Goal: find the pressure at which the volume per atom of Zr2HfNbO8 (P-4m2) reaches 10.52 Å³, within 0.04 Å³. Calculations with PBEsol in GPAW 26.7.0 are used to answer this. Only 0, 4, 8 and 12 GPa are available as settings for the runs.

At 0 GPa, the first calculation returns 10.79 Å³.

With the value too high and the fact that pressure lowers the volume per atom, 4 GPa is the next setting to run. It yields 10.58 Å³.

Not far enough yet. Continuing to 8 GPa yields 10.40 Å³.

Closing this search with no hit. Best result is 10.58 Å³ from 4 GPa. The target, 10.52 Å³, falls between the results for the adjacent settings 4 GPa and 8 GPa, and a straight line between them would reach it near 5.3 GPa.